We want to find the share of Cd replaced by Mg that brings the volume per atom of CdHgS2 (R3m) to 24.297 Å³, within 0.060 Å³. The volume per atom is calculated with PBEsol, using the unnamed plane-wave code. The available settings are limited to 0, 33.3, 66.7 and 100 %, and no runs are possible between or beyond them.

A first run at 0 % gives 25.019 Å³. The starting setting sat at the edge of what is available, and the value it produced is too high. That leaves only settings on one side. Running 33.3 % next gives 24.640 Å³. The straight line through the last two points crosses the target at about 63 %. Running at 66.7 %, the closest available setting, gives 24.264 Å³. This meets the tolerance, and no further runs are needed.